Objective: identify which of 16 crystals with the Heusler structure has an elastic constant C12 of 85.09 GPa, within 9.00 GPa. The elastic constant C12 is calculated with PET-OMat-S in UPET 0.3.1, one candidate at a time. Mean nearest-neighbour distance for each candidate, from earlier calculations:

```
candidate  mean nearest-neighbour distance (Å)
TiAlNi2                                 2.5489
ZnNi2Cu                                 2.4693
AlGaRu2                                 2.6119
FeCo2Sn                                 2.5929
Ni2CuW                                  2.5166
Ti2PtMo                                 2.7231
TiZnNi2                                 2.5402
Al2NiRh                                 2.5589
Li2NdSm                                 3.2956
KNa2As                                  3.2248
AlRu2W                                  2.6514
NbV2W                                   2.7058
TiCu2Ag                                 2.6510
TiMnRh2                                 2.6597
GaCu2Ir                                 2.5845
MnAu2Sn                                 2.9069
```

Within crystals with the Heusler structure, earlier results link a larger mean nearest-neighbour distance to a lower elastic constant C12 in most cases. The selection relies on this.

The first candidate is TiAlNi2, with an elastic constant C12 of 142.90 GPa.

The result is above the target, so the next candidate has a larger mean nearest-neighbour distance: Ti2PtMo, at 2.7231 Å. It gives 119.43 GPa.

Joining the last two results by a straight line gives a mean nearest-neighbour distance of roughly 2.9780 Å for the target. The closest candidate left is MnAu2Sn, with 2.9069 Å. It gives 91.22 GPa.

This crystal is the one sought. The search is complete.